# Finding the biaxial strain in the (0001) plane that gives NaScO2 (R-3m) the wanted effective electron mass

We want to find the biaxial strain in the (0001) plane at which NaScO2 (R-3m) has an effective electron mass of 1.15 mₑ, within 0.01 mₑ. The runs are done with PW91 in VASP 6.6.1. Keep in mind that calculations are available only at -1, 0, +1 and +2 %, so the answer has to be one of these settings.

Starting at 0 %, we find 1.20 mₑ. Too high. To learn which direction helps, we make a second run at -1 % and obtain 1.15 mₑ. This meets the target of 1.15 mₑ within the tolerance, so no further runs are needed.